We now ask at which pressure the lattice parameter a of SrTiO3 (cubic perovskite) reaches 3.916 Å, to within 0.005 Å, and we answer this with calculations using PBE in CP2K. The calculations, however, can be carried out only at 0, 4, 8, 12 and 16 GPa, so any answer has to come from among these settings.

We begin at 12 GPa, where the calculation yields 3.863 Å. We know that pressure usually shortens the lattice parameters. With the current value too low, this points us toward 8 GPa, and the run there gives 3.888 Å.

The straight line through the two most recent runs crosses the target at about 3.5 GPa. Taking the closest available setting, 4 GPa, we find 3.915 Å. This meets the target of 3.916 Å within the tolerance, which brings the search to an end.

For reference, the runs discussed above are gathered in the following table in the order in which they were made.

\begin{tabular}{lr}
\hline
pressure (GPa) & a (Å) \\
\hline
12 & 3.863 \\
8 & 3.888 \\
4 & 3.915 \\
\hline
\end{tabular}